**Identification of a crystal with a given Debye temperature among crystals that contain aluminium**

Among 11 crystals that contain aluminium, one with a Debye temperature of 250 K, within 9 K, was sought. The Debye temperature was calculated for one candidate at a time with UPET at the PET-OMat-S level.

From earlier calculations, the following values of volume per atom are available for the candidates.

| candidate | structure | volume per atom (Å³) |
|---|---|---|
| Al4PN3 | R3m | 12.616 |
| AlBSb2 | R3m | 24.155 |
| Al3Ni4Sn | Im-3m | 12.989 |
| AlGa2As2N | Cm | 18.844 |
| AlWC2 | P-6m2 | 11.729 |
| AlGa5As5N | Pm | 21.140 |
| Al5NiCu | R3m | 14.457 |
| Al6GaSb7 | I-4m2 | 30.198 |
| Al2GaTe2S2 | Pm | 26.499 |
| Al2GaInSb3As | Pm | 29.993 |
| K2NaAlP2 | Ibam | 25.773 |

Among crystals that contain aluminium, a larger volume per atom has mostly been found together with a lower Debye temperature in earlier results. The choice of the next candidate is guided by this.

1. The first candidate was AlGa5As5N, for which a Debye temperature of 345 K was obtained.
2. The value exceeds the target. Accordingly, K2NaAlP2, whose volume per atom is larger at 25.773 Å³, was calculated next and yielded 320 K.
3. Since the last result was too high, a candidate with a larger volume per atom was taken. For Al2GaInSb3As (29.993 Å³), 254 K was obtained.

This crystal is therefore the one that was sought, and the search is ended.